Selecting from crystals of space group P-4m2 a crystal with a required volume per atom

Which of 14 crystals of space group P-4m2 has a volume per atom of 16.168 Å³, within 0.600 Å³? To find out, the volume per atom was calculated for one candidate after another with SevenNet-l3i5 in SevenNet 0.13.0.

For each candidate, the known mean atomic mass is shown in the table below.

| candidate | mean atomic mass (u) |
|---|---|
| Ga4BiN3 | 66.24 |
| GaInN2 | 53.14 |
| V2Fe2BiAs | 82.91 |
| In2AsN | 79.64 |
| AlGa3Sb2As2 | 78.69 |
| GaTlSb2 | 129.41 |
| Ti3NbCo8 | 59.00 |
| Zr4Ni3P8 | 52.58 |
| Li4Ti2SiPbO10 | 28.82 |
| Mn3GaFe3P | 54.13 |
| ZnGeAs2 | 71.96 |
| V2CoNiGe2 | 60.79 |
| LuTaO4 | 69.99 |
| Ga3InN4 | 47.50 |

Among crystals of space group P-4m2, previous results show that the volume per atom is mostly larger where the mean atomic mass is higher, so the choice was guided by the mean atomic mass. The first candidate is In2AsN, and its volume per atom comes out as 21.535 Å³. Since the result is too high, I moved to V2CoNiGe2, whose mean atomic mass is lower at 60.79 u, and this gives 14.244 Å³. A linear estimate based on the last two results suggests a mean atomic mass of about 65.76 u. Of the remaining crystals, Ga4BiN3 (66.24 u) lies nearest to this, and its result is 15.786 Å³. This is within the tolerance, so this crystal is the one that was being looked for.